For KYTi2O6 (P4/mmm), we look for the pressure at which the lattice parameter a comes to 3.888 Å, allowing 0.002 Å either way. We use PBE in VASP 6.6.1 for each calculation. Only the settings 0, 1.5, 3 and 6 GPa can be used for the runs, so we have to pick from this list.

At 0 GPa, the first calculation gives 3.901 Å. So far the value is too high. Here some physics helps: pressure usually shortens the lattice parameters. Following that, we try 3 GPa and get 3.877 Å. If we draw a straight line through the last two results, it hits the target at about 1.6 GPa. We run the nearest available setting, 1.5 GPa, and get 3.889 Å. We have hit the target of 3.888 Å closely enough, so no more runs are needed. In total the search took three runs.